**Selection from crystals that contain oxygen by density**

The search covers 13 crystals that contain oxygen, with a target density of 9.9 g/cm³ and a tolerance of 0.2 g/cm³. The density of one candidate at a time is calculated with BLYP+D4 in the unnamed code.

Each candidate is listed below with its mean atomic mass, which is already known.

```
candidate         structure  mean atomic mass (u)
TiO2               I4_1/amd                 26.62
SnO2               fluorite                 50.24
NiO               rock salt                 37.35
ZnO                wurtzite                 40.69
MgO2                   Pa-3                 18.77
CaO               rock salt                 28.04
HfO2                 P2_1/c                 70.16
Ta2O5                I4/mmm                 63.13
MgO               rock salt                 20.15
CoO               rock salt                 37.47
FeO               rock salt                 35.92
KTaO3      cubic perovskite                 53.61
CdO               rock salt                 64.20
```

The choice of candidates follows a trend seen in earlier results for crystals that contain oxygen, where a higher mean atomic mass mostly goes with a higher density.

The calculation for TiO2, chosen first, gives a density of 3.8 g/cm³. The value lies below the target, so HfO2, whose mean atomic mass is higher at 70.16 u, is calculated next. It gives 9.8 g/cm³. The result agrees with the target of 9.9 g/cm³ within the tolerance. The search ends with this crystal.